# Search among crystals of space group Pmm2 for a target volume per atom

We search 13 crystals of space group Pmm2 for a volume per atom of 23.45 Å³ within 0.60 Å³. The volume per atom of each candidate is calculated separately with PBEsol in VASP. The candidates and their known mean atomic masses are listed below.

| candidate | mean atomic mass (u) |
|---|---|
| AlIn3SbAs3 | 89.75 |
| ZrHf2NbO8 | 55.76 |
| BaCaPI | 83.82 |
| TiNbSi2 | 49.24 |
| Al4NiCu2Rh | 49.58 |
| Al4As3N | 43.34 |
| ZrNb3O8 | 41.49 |
| ZrTi2Pb3O9 | 63.50 |
| ScTaSn2O6 | 55.93 |
| Cu6SiSn | 66.01 |
| Al3BSb2As2 | 60.64 |
| AlGa3Sb4 | 90.40 |
| Zn4TeSe3 | 78.25 |

We rely on a trend found in earlier results for crystals of space group Pmm2. A higher mean atomic mass there mostly comes with a larger volume per atom. This trend informs which candidate to try.

1. Starting with ZrNb3O8, the result is 18.63 Å³.
2. The value lies below the target. The next choice is Al4NiCu2Rh, with a higher mean atomic mass of 49.58 u. It gives 12.71 Å³.
3. The result for Al4NiCu2Rh moved away from the target, against the rule of thumb. The mean atomic mass is therefore not all that counts. Since the value is too low, Cu6SiSn is taken next for its higher mean atomic mass of 66.01 u. The result is 12.75 Å³.
4. This result is too low, so the next candidate should have a higher mean atomic mass. It is BaCaPI, with a mean atomic mass of 83.82 u, and gives 44.19 Å³.
5. Too high a result calls for a lower mean atomic mass. The candidate Zn4TeSe3, at 78.25 u, gives 23.73 Å³.

This crystal meets the target within the tolerance. The search is complete.